This study searches 15 crystals of four elements for a transverse speed of sound of 1.931 km/s within 0.100 km/s. Each candidate is evaluated in turn with PBEsol as implemented in VASP.

The candidates are listed below together with their volume per atom, as obtained in earlier calculations.

| candidate | structure | volume per atom (Å³) |
|---|---|---|
| InAgTeSe | I2_12_12_1 | 30.07 |
| Ca2SiGeO6 | Fm-3m | 9.77 |
| BeCd2Te2Se | I-4m2 | 27.93 |
| AlIn2SbAs2 | Imm2 | 28.44 |
| TiNbAl2Ru4 | P4/mmm | 14.00 |
| AlGa2As2P | P3m1 | 21.89 |
| CsRbCu2O4 | Amm2 | 20.51 |
| CaGe2PbO6 | Fm-3m | 10.93 |
| In3AsPN | Imm2 | 22.45 |
| MgZn2SeS2 | Imm2 | 21.35 |
| Nb2Cr2CN | P4mm | 11.09 |
| Al6SbAs3P2 | P31m | 22.96 |
| LiAgB2Te4 | I-4 | 23.12 |
| Al2GaP2N | I-4m2 | 16.31 |
| BiCN2F | Cmcm | 12.61 |

In the case of crystals of four elements, earlier work shows that a larger volume per atom is largely associated with a lower transverse speed of sound, and the search is steered accordingly.

1. For the first candidate, MgZn2SeS2, the calculated transverse speed of sound is 2.567 km/s.
2. Since the result lies above the target, the next candidate should have a larger volume per atom. The choice is LiAgB2Te4 (23.12 Å³), giving 1.942 km/s.

The target is reproduced within the tolerance, and this crystal is accordingly selected.